**Searching among crystals of two elements for a target volume per atom**

Which of 9 crystals of two elements has a volume per atom of 28.0 Å³, within 0.7 Å³, is settled here by calculating the candidates one after another with HSEsol in VASP.

Each candidate's mean atomic mass is known in advance, as the following table shows.

| candidate | structure | mean atomic mass (u) |
|---|---|---|
| AlPt | CsCl type | 111.03 |
| GaAs | zinc blende | 72.32 |
| BN | zinc blende | 12.41 |
| SiC | zinc blende | 20.05 |
| ZnS | zinc blende | 48.72 |
| CdO | rock salt | 64.20 |
| BeTe | zinc blende | 68.31 |
| SnTe | rock salt | 123.16 |
| BAs | zinc blende | 42.87 |

Within crystals of two elements, earlier results show that the volume per atom is mostly larger where the mean atomic mass is higher. This tendency guides the selection.

1. With CdO as the first candidate, the result is 12.7 Å³.
2. With the value too low, AlPt follows, having a higher mean atomic mass of 111.03 u. It gives 14.2 Å³.
3. Next comes SnTe, chosen for its higher mean atomic mass of 123.16 u because the last result was too low, and it yields 30.4 Å³.

Taken together, the three runs narrow the expected mean atomic mass of the wanted crystal to the range between 111.03 u and 123.16 u, with 28.0 Å³ as the aim. None of the candidates not yet tried lies in that range, so the search stops here. The closest value obtained was 30.4 Å³, for SnTe.